Which of 9 crystals that contain oxygen has a Debye temperature of 211.0 K, within 20.0 K? This is answered by calculating the Debye temperature of one candidate at a time, with r2SCAN+SOC in the unnamed plane-wave code.

Earlier calculations give the volume per atom for every candidate, as shown in the following table.

```
candidate	structure	volume per atom (Å³)
TcO3	ReO3 type	13.0
SrBiBrO2	Cmcm	21.2
TiSiO4	C2	17.5
WO3	ReO3 type	13.7
ReO3	ReO3 type	13.1
SrBiIO2	Cmcm	23.3
SrTaNO2	Pmc2_1	13.2
SrTaNO2	C2/m	13.2
MoO3	ReO3 type	13.6
```

Within crystals that contain oxygen, previous results show an opposite trend between the two properties: as the volume per atom increases, the Debye temperature mostly decreases. The next candidate is chosen with this in mind. TcO3 is calculated first, with a result of 733.3 K. To bring the result down, the search picks a crystal with a larger volume per atom: SrBiBrO2 (21.2 Å³). It gives 223.2 K. The search stops here, since this crystal is the one that was looked for.